**Picking one of the crystals that contain arsenic by its minimum direct gap**

The question here is which of 12 crystals that contain arsenic has a minimum direct gap of 0.791 eV, within 0.050 eV, where the minimum direct gap is calculated with WC in GPAW 26.7.0 one candidate at a time.

Below is the volume per atom of every candidate as obtained in earlier calculations.

```
candidate          volume per atom (Å³)
SrCd2As2 (P-3m1)                 25.037
Ga4InAs5 (I-4)                   23.942
Ga2BAsP2 (I-4m2)                 18.008
AlGa3AsP3 (Cm)                   21.139
Si3As4 (P-43m)                   21.215
AlInSbAs (Pmm2)                  28.319
Al2GaAs2P (P3m1)                 22.120
GaInAsP (Pmm2)                   24.107
SrZn2As2 (P-3m1)                 21.883
AlGaB2As4 (P-42m)                18.009
In3AsP2 (I-4m2)                  26.183
RuAs2 (Pnnm)                     16.671
```

To pick candidates, we rely on what earlier results for crystals that contain arsenic show: those with a larger volume per atom mostly have a smaller minimum direct gap. The search begins with Ga2BAsP2, at 0.398 eV. Because the result is too low, we choose RuAs2 next, whose volume per atom of 16.671 Å³ is smaller. Its value is 0.784 eV. This is the crystal we were looking for, so the search ends here, after two runs.